## Tuning the Debye temperature of CaTe (rock salt) by share of Te replaced by Se

Using PBEsol in VASP, we search for the share of Te replaced by Se that gives CaTe (rock salt) a Debye temperature of 264 K, within 4 K. The settings available for the runs were 0, 25, 50, 75 and 100 %, and no others.

We start at 75 %, which gives 307 K. That is too high, and one run does not tell us which way to go, so a second run follows at 100 %. It gives 335 K.

Going by a straight line through the last two runs, the target lies at about 37 %. So the next run is at 25 %, the nearest possible setting, which gives 266 K. That is close enough to the target of 264 K, and the search stops after three runs.